### Locating a target elastic constant C12 among crystals of space group P6_3/mmc

Which of 9 crystals of space group P6_3/mmc reaches an elastic constant C12 of 19.9 GPa, within 4.0 GPa? Each candidate is calculated in turn with PET-MAD-S 1.6 in UPET 0.3.1. Earlier calculations supply the mean nearest-neighbour distance of the candidates, which the table below collects.

```
candidate  mean nearest-neighbour distance (Å)
Cs2Te                                   3.8017
Ta4SiC3                                 2.2628
Cs2Se                                   3.6230
TiAlMo2C2                               2.2392
CuScO2                                  1.8958
Cs2S                                    3.5381
NaPd2                                   2.7957
LiCdCu2                                 2.5194
Zr2SN2                                  2.2760
```

Earlier results for crystals of space group P6_3/mmc show that those with a larger mean nearest-neighbour distance mostly have a lower elastic constant C12. The choice of candidate follows this rule. The search starts with TiAlMo2C2, which gives 95.0 GPa. Since the result is too high, Cs2S is taken next, with its larger mean nearest-neighbour distance of 3.5381 Å. It gives 26.0 GPa. The last two results, joined by a straight line, point to a mean nearest-neighbour distance of about 3.6529 Å. Of the remaining crystals, Cs2Se, with 3.6230 Å, is closest and gives 24.4 GPa. Too high. Moving to a larger mean nearest-neighbour distance, the next candidate is Cs2Te (3.8017 Å), which gives 20.4 GPa. With this value inside the tolerance, the search is complete after four runs.